# A prescribed strain normal to the plane for Mg (hcp) and the biaxial strain in the (0001) plane required to reach it

It is asked at which biaxial strain in the (0001) plane the strain normal to the plane of Mg (hcp) reaches 2.362 %, within 0.300 %. The question is answered by calculations with PBEsol in the unnamed plane-wave code. The settings open to calculation are restricted to -3, -1.5, +1.5 and +3 %.

The search is begun at −3 %, where 3.297 % is obtained. The value obtained so far is too high. Since a crystal that is stretched in a plane usually gets thinner across it, the next run is made at +1.5 %, which gives −0.673 %. If the last two runs are joined by a straight line, the target is reached at about −1.9 %. The nearest setting that can be used is −1.5 %, where the value is 2.263 %. With this result the target of 2.362 % is reached within the tolerance, and the search is ended.